At what strain along [111] under uniaxial stress does the volume per atom of HfW2 (cubic Laves) reach 18.485 Å³, within 0.010 Å³? We answer this with PET-OMat-S calculations in UPET. Calculations can only be run at the following settings: 0, +1, +2 and +3 %.

A first calculation at 0 % yields 18.409 Å³.

The value so far is too low. Since stretching a crystal usually gives it more volume, the next run uses +1 %, which gives 18.483 Å³. That meets the tolerance, and the search finishes after two runs.